The question here is which of 14 crystals of space group I-4m2 has an elastic constant C33 of 270.8 GPa to within 9.0 GPa. We calculate the elastic constant C33 candidate by candidate with PET-OMat-S, using UPET.

The mean nearest-neighbour distance of each candidate is known from earlier calculations and is listed below.

| candidate | mean nearest-neighbour distance (Å) |
|---|---|
| SrGaCuP2 | 2.614 |
| YCoIrSi2 | 2.495 |
| NbAl2Ni | 2.701 |
| CsFeNiAs2 | 2.598 |
| ZrHfO4 | 2.075 |
| TiNiRuSi2 | 2.417 |
| Al5In2N7 | 1.953 |
| BaNbMnAs2 | 2.750 |
| Ge2Pb3C | 2.589 |
| Al2CuAsS2 | 2.343 |
| Ga2BP3 | 2.212 |
| Al3AsP2 | 2.406 |
| Ge2SnPb2C | 2.544 |
| LaEuP2O8 | 1.709 |

We are guided by earlier results for crystals of space group I-4m2, in which a larger mean nearest-neighbour distance mostly came with a lower elastic constant C33.

We begin with ZrHfO4, whose elastic constant C33 comes out at 225.8 GPa.

Since the value is too low, the next candidate should have a smaller mean nearest-neighbour distance. We chose Al5In2N7, with 1.953 Å, and found 228.3 GPa.

This is too low, so we turn to a crystal with a smaller mean nearest-neighbour distance: LaEuP2O8, whose mean nearest-neighbour distance is 1.709 Å. It gives 275.9 GPa.

This is within the tolerance of the target value, so this crystal is the one we were looking for, found after three runs.